Selecting one of the crystals of space group P-43m that contain carbon by its minimum optical phonon frequency

Among 12 crystals of space group P-43m that contain carbon, we look for a minimum optical phonon frequency of 193.49 cm⁻¹. A deviation of up to 7.00 cm⁻¹ is accepted. Candidates are calculated one by one with PET-OMat-S, using UPET 0.3.1. The table lists the mean nearest-neighbour distance for each candidate. These values come from earlier calculations.

| candidate | mean nearest-neighbour distance (Å) |
|---|---|
| Ge3C5 | 1.779 |
| Si5C3 | 1.998 |
| Si3C5 | 1.743 |
| Ta3SiC4 | 1.989 |
| Ti3TaC4 | 2.062 |
| Nb4GeC3 | 2.173 |
| Mo3SiC4 | 1.948 |
| Sn7C | 2.519 |
| SiSn3C4 | 2.034 |
| Ge5C3 | 2.100 |
| Ti3SnC4 | 2.077 |
| W3SiC4 | 1.944 |

For crystals of space group P-43m that contain carbon, a larger mean nearest-neighbour distance mostly means a lower minimum optical phonon frequency. We use this to choose the next candidate.

We calculate Sn7C first. It gives 40.72 cm⁻¹. Below the target. Next candidate: Nb4GeC3, with a smaller mean nearest-neighbour distance of 2.173 Å. Result: 74.76 cm⁻¹. Too low. We move to a smaller mean nearest-neighbour distance and pick W3SiC4, whose mean nearest-neighbour distance is 1.944 Å. This gives 107.92 cm⁻¹. The result is below the target. Next: a crystal with a smaller mean nearest-neighbour distance, namely Si3C5 (1.743 Å). Result: 376.31 cm⁻¹. This is too high. So the next crystal should have a larger mean nearest-neighbour distance. We take Ge3C5, with mean nearest-neighbour distance 1.779 Å. It gives 240.71 cm⁻¹. Result: no match. By the search rule and the data so far, the mean nearest-neighbour distance should lie between 1.779 Å and 1.944 Å. The remaining candidates all fall outside this range. Closest result: Ge3C5, with 240.71 cm⁻¹.